We look among 12 crystals of space group P1 for one with a formation energy of −0.86 eV/atom, within 0.06 eV/atom. The candidates are calculated one after the other with PBEsol, using VASP 6.6.1. As a guide, the table below shows the mean atomic mass of each candidate, known beforehand.

```
candidate       mean atomic mass (u)
SiSn                           73.40
AlGa3Pb2O8                     55.61
Mg3CdSi2Ge2N8                  31.18
Ga3In3As5P                     79.93
Al3Ga2InAs4P2                  58.07
Cs4H4SeS3O16                   34.53
Zn3Hg3Se2S4                    90.34
Mg4Ga2Ag2Se3S5                 53.10
Cd4SiGe3As4P4                  69.95
KNa3H4S4                       20.03
AlGa2InSb4                     96.04
MgZnCd2Te2S2                   79.23
```

Among crystals of space group P1, a higher mean atomic mass has mostly gone together with a higher formation energy in earlier results, and this is used to choose among the candidates. For the first candidate, Cd4SiGe3As4P4, the formation energy comes out at −0.09 eV/atom. That is too high, so the next candidate is a crystal with a lower mean atomic mass: Cs4H4SeS3O16, whose mean atomic mass is 34.53 u. It gives −1.57 eV/atom. From the last two results, a straight line suggests a mean atomic mass of about 51.52 u. The remaining candidate closest to this is Mg4Ga2Ag2Se3S5 (53.10 u), giving −0.91 eV/atom. The result fits the target, so this is the crystal in question. In all, three runs were made.